### Searching point defects in crystals that contain aluminium for a given maximum gap near the Fermi level

Which of these 16 point defects in crystals that contain aluminium has a maximum gap near the Fermi level of 0.557 eV, within 0.100 eV? The maximum gap near the Fermi level is calculated with PBE in the unnamed code, one candidate at a time. The table below lists the distance to the site's neighbours of each candidate, taken from earlier calculations.

<table>
<tr><th>candidate</th><th>crystal structure</th><th>defect</th><th>mean distance to neighbours (Å)</th></tr>
<tr><td>AlB2P3</td><td>Cmc2_1</td><td>Si-doped, cell of 72 atoms</td><td>2.312</td></tr>
<tr><td>Al2AsP</td><td>P-4m2</td><td>Ti-doped, cell of 32 atoms</td><td>2.447</td></tr>
<tr><td>AlGa3O6</td><td>R3</td><td>Ge-doped, cell of 40 atoms</td><td>2.062</td></tr>
<tr><td>ScAlIn2N4</td><td>P-42m</td><td>25% Cd</td><td>2.242</td></tr>
<tr><td>Al4GaAs4P</td><td>R3m</td><td>Se-doped, cell of 40 atoms</td><td>2.580</td></tr>
<tr><td>LuYAl2O6</td><td>Imm2</td><td>Zr-doped, cell of 40 atoms</td><td>2.240</td></tr>
<tr><td>AlGaIn2P4</td><td>P3m1</td><td>Hg-doped, cell of 32 atoms</td><td>2.556</td></tr>
<tr><td>Al2CS</td><td>R3m</td><td>P-doped, cell of 64 atoms</td><td>2.338</td></tr>
<tr><td>Al6Sb3AsP2</td><td>Cm</td><td>Te-doped, cell of 48 atoms</td><td>2.795</td></tr>
<tr><td>Al2GaN3</td><td>Cm</td><td>Hg-doped, cell of 36 atoms</td><td>2.222</td></tr>
<tr><td>AlGaIn2N4</td><td>Pm</td><td>C-doped, cell of 32 atoms</td><td>2.101</td></tr>
<tr><td>AlGa2AsP2</td><td>P3m1</td><td>C-doped, cell of 24 atoms</td><td>2.036</td></tr>
<tr><td>AlGaIn2O6</td><td>R3</td><td>Sn-doped, cell of 40 atoms</td><td>2.096</td></tr>
<tr><td>Al2O3</td><td>R-3c</td><td>H-doped, cell of 40 atoms</td><td>1.993</td></tr>
<tr><td>Al2Ga3In3N8</td><td>Cm</td><td>Pb-doped, cell of 32 atoms</td><td>2.264</td></tr>
<tr><td>ScAlGa4N6</td><td>Cm</td><td>C-doped, cell of 36 atoms</td><td>2.053</td></tr>
</table>

Among point defects in crystals that contain aluminium, a larger distance to the site's neighbours has mostly gone with a smaller maximum gap near the Fermi level in earlier results. That is a useful guide for picking the next candidate.

1. A first calculation for Ti-doped Al2AsP yields a maximum gap near the Fermi level of 0.886 eV.
2. Since the result is above the target, a crystal with a larger distance to the site's neighbours comes next. Hg-doped AlGaIn2P4, at 2.556 Å, gives 0.622 eV.

So this is the crystal in question, and the search stops after two runs.